At what biaxial strain in the (100) plane does the volume per atom of BaSrBi (Imm2) come to 43.13 Å³ (within 0.10 Å³)? To find out, we ran PET-OMat-S calculations in UPET 0.3.1. Runs can only be done at the following settings: -3.6, -2.4, -1.2 and 0 %.

The first result, at 0 %, is 43.58 Å³.

So far the result is too high. The physics helps here: stretching a crystal usually gives it more volume. Following that, we go to −1.2 %, which gives 42.86 Å³.

Between the neighbouring settings −1.2 % and 0 %, the result passes 43.13 Å³, but neither run is close enough to count. The best we have is −1.2 %, with 42.86 Å³. If the result changed linearly between the two, the target would be reached at about −0.7 %.